**Selecting among crystals that contain indium by bulk modulus**

To find which of 10 crystals that contain indium has a bulk modulus of 53 GPa within 4 GPa, candidates are calculated singly with PET-OMat-S in UPET. The table lists the mean nearest-neighbour distance of each candidate from earlier calculations.

```
candidate          mean nearest-neighbour distance (Å)
In4CoPd (P4/mmm)                                 2.713
In3As2P (I-4m2)                                  2.637
InAg6Sn (P4/mmm)                                 3.000
In5Sb3N2 (R3m)                                   2.495
Sc4InN5 (I4/mmm)                                 2.242
AlInS3 (R3c)                                     2.447
AlGaIn2Sb4 (P3m1)                                2.759
Al2In3As2P3 (Cm)                                 2.465
AlGa2In3N6 (P31m)                                1.986
InP (zinc blende)                                2.581
```

Among crystals that contain indium, a larger mean nearest-neighbour distance has mostly gone with a lower bulk modulus in earlier results. The search uses this to pick the next candidate. A first calculation for AlInS3 yields 80 GPa. This is too high, so a crystal with a larger mean nearest-neighbour distance is next: In3As2P, at 2.637 Å. It gives 51 GPa. This crystal meets the target of 53 GPa, so the search stops here.